Setting the volume per atom of ZrHfN2 (P-6m2) by share of N replaced by C

This section determines the share of N replaced by C at which ZrHfN2 (P-6m2) has a volume per atom of 11.937 Å³, within 0.050 Å³, using PET-MAD-S 1.6 in UPET 0.3.1. Calculations can only be run at 0, 16.7, 66.7, 83.3 and 100 %.

With the first setting, 83.3 %, the value is 12.626 Å³.

Since the value is too high and the direction is not yet known, a second run follows at 100 %, giving 12.773 Å³.

According to a straight line through the last two runs, about 5 % should meet the target. The run at 0 %, the closest setting, gives 11.769 Å³.

A straight line through the last two runs reaches the target at about 17 %. The nearest available setting is 16.7 %, which gives 11.930 Å³.

This lies within the tolerance, and the search ends here.

Listed in the following table are all runs, in the order they were made.

```
share replaced (%)  volume per atom (Å³)
83.3                              12.626
100                               12.773
0                                 11.769
16.7                              11.930
```